The target is a formation energy of −2.4785 eV/atom, with a tolerance of 0.0900 eV/atom, among 11 crystals of space group Pmn2_1. Each candidate is calculated separately with SevenNet-0 in SevenNet.

The mean nearest-neighbour distance of each candidate is already known from earlier calculations:

```
candidate	mean nearest-neighbour distance (Å)
SiGeO4	1.8280
TiCoSiGe	2.3885
CsK3P2O6F2	1.9263
Zn2TeSe	2.5435
HgSO4	1.6206
Al2PBr	2.3576
TiSiO4	1.8433
YTi2AuO6	1.9547
Co4SiGe	2.3385
CdHgS2	2.5840
MnCoAs2	2.3470
```

For crystals of space group Pmn2_1, earlier results link a larger mean nearest-neighbour distance to a higher formation energy in most cases. This is used to pick the next candidate.

I started with TiSiO4 and got a formation energy of −2.8082 eV/atom. The last result lies below the target. Going to a larger mean nearest-neighbour distance, the choice is CsK3P2O6F2 with 1.9263 Å, giving −2.4284 eV/atom. That is within the tolerance, so this crystal is the one being looked for.